A target band gap among crystals that contain calcium

Here we search 11 crystals that contain calcium for one whose band gap comes to 1.10 eV within 0.20 eV. Calculations with HSE06@PBE in GPAW 26.7.0 are run for one candidate at a time. The structures themselves come from an earlier relaxation with PBE, not from the method used for the properties.

For each candidate we already know the mean atomic mass, as the following table shows.

\begin{tabular}{lr}
\hline
candidate & mean atomic mass (u) \\
\hline
Ba3CaH8 (Pm-3m) & 38.34 \\
CaHfO3 (cubic perovskite) & 53.31 \\
CaReH9 (P6\_3/mmc) & 21.40 \\
CaY2S4 (spinel) & 49.45 \\
RbCa2Nb3O10 (P4/mmm) & 37.77 \\
CaMgF4 (Cmmm) & 23.40 \\
CaMg2Bi2 (P-3m1) & 101.33 \\
Ca2TaBiO6 (Pmm2) & 56.61 \\
Ca2HgSn (I4/mmm) & 99.86 \\
CsCaBr3 (P6\_3/mmc) & 82.54 \\
SrCaLi8B4O12 (P2/m) & 16.09 \\
\hline
\end{tabular}

For crystals that contain calcium, earlier results show that the mean atomic mass and the band gap mostly move in opposite directions, so that a higher mean atomic mass goes with a smaller band gap. We used this trend to pick the next candidate.

1. First we calculate RbCa2Nb3O10, which gives 3.55 eV.
2. We need to bring the value down, so the next crystal should have a higher mean atomic mass. We pick Ca2TaBiO6 (56.61 u) and get 2.64 eV.
3. A straight line through the last two results puts the target at a mean atomic mass of about 88.49 u. Of the candidates left, CsCaBr3 comes nearest, with 82.54 u, and it gives 5.43 eV.
4. The result for CsCaBr3 does not fit the rule of thumb, since it lies further from the target than before. More than the mean atomic mass must play a part, so we keep searching. Since we are above the target, we look for a higher mean atomic mass. For CaMg2Bi2 it is 101.33 u, and the result is 1.03 eV.

So this is the crystal that was sought, and the search ends at this point.